We next determine the pressure that gives C (P6_3/mmc) a lattice parameter a of 2.516 Å, within 0.001 Å, through a series of LCBOP calculations in LAMMPS 22 Jul 2025. Runs are available at 0, 2, 4, 6 and 8 GPa and at no other settings.

The first run, at 0 GPa, gives 2.520 Å.
The value so far is too high. Since pressure usually shortens the lattice parameters, the next run moved to 2 GPa, which gave 2.516 Å.
This is close enough to 2.516 Å to satisfy the tolerance, and the search stops at this point.